## The change in volume per atom of Sc3InN4 (Pm-3m) as a function of pressure

At which pressure does Sc3InN4 (Pm-3m) have a change in volume per atom of -7.699 %, within 0.300 %? Calculations with r2SCAN in the unnamed plane-wave code provide the answer. We cannot choose the setting freely, because runs are possible only at 5, 10, 15 and 20 GPa.

At 5 GPa, the starting point, the result is -2.285 %. Since the first run, made at the end of the range, gave a value that was too high, every setting that could lower it lies on the same side. We take 15 GPa next and find -6.167 %. The linear estimate from the last two runs is about 18.9 GPa. The nearest available setting is 20 GPa, and there the value is -7.848 %. The result therefore meets the target of -7.699 % within the tolerance, and we end the search.

The following table summarises the runs made, keeping the order in which they were done.

```
pressure (GPa),change in volume (%)
5,-2.285
15,-6.167
20,-7.848
```